Sought: the biaxial strain in the (001) plane at which Sc4InN5 (C2/m) has a strain normal to the plane of 0.716 %, within 0.090 %. Calculated with PET-MAD-S 1.6 in UPET. No settings other than -1.6, -0.8, +0.8 and +1.6 % are available for runs.

The first run, at +1.6 %, gives −0.854 %.

So far the result is too low, and because a crystal that is stretched in a plane usually gets thinner across it, the search moves to +0.8 %: −0.434 %.

The last two runs, joined by a straight line, put the target at about −1.39 %. The run at −1.6 %, nearest available, gives 0.908 %.

Since the target falls between the results at −1.6 % and +0.8 %, the next run is at −0.8 %: 0.445 %.

No setting meets the tolerance. The target of 0.716 % lies between the results for the neighbouring settings −1.6 % and −0.8 %, but neither is close enough. The closer is −1.6 %, with 0.908 %. A straight line between the two reaches the target at about −1.27 %.